We seek the biaxial strain in the (001) plane at which NiIrSi2 (Pmn2_1) has an in-plane stress of −5.5 GPa, within 0.9 GPa. The calculations use PET-OMAD-S in UPET. The search is limited to the settings -3, -1.5, +1.5 and +3 %.

A run at +3 % comes first. It returns 8.0 GPa. The value so far is too high. We know that more stretching needs more tensile stress. The next setting is therefore −1.5 %. It gives −5.1 GPa. The result is close enough to −5.5 GPa. No further run is needed.